At which shear strain between [0001] and [1-100] does the minimum direct gap of ZnS (P6_3mc) come to 2.06 eV, within 0.01 eV? This is answered with PBEsol in VASP 6.6.1. The available runs are limited to 0, +1.8, +3.6 and +5.4 %.

At 0 %, the first run gives 2.12 eV. Too high a result at the end of the range leaves only one direction open. The first run gave such a result. The next run therefore uses +1.8 %. It yields 2.10 eV. A linear estimate from the last two runs puts the target near +5.4 %. The closest available setting is +5.4 %, which gives 2.02 eV. By a linear estimate from the last two runs, the target lies at about +3.6 %. The next run is at +3.6 %, the closest setting. It gives 2.06 eV. The result is close enough to the target. The search took four runs.